## Target minimum direct gap for SnO (P4/nmm) through adjustment of the number of layers

The question here is at which number of layers the minimum direct gap of SnO (P4/nmm) reaches 2.2 eV, within 0.1 eV. We answer it with r2SCAN+rVV10 calculations in the unnamed code. We can run the calculation at 1, 2, 3 and 5 layers, and at no other setting.

The search begins at 1 layer, with a result of 3.6 eV. Because the first run already sat at the end of the range and came out too high, every remaining setting lies on one side of it. We therefore continued with 3 layers and obtained 2.2 eV. That is close enough to the target of 2.2 eV, and the search stops after two runs.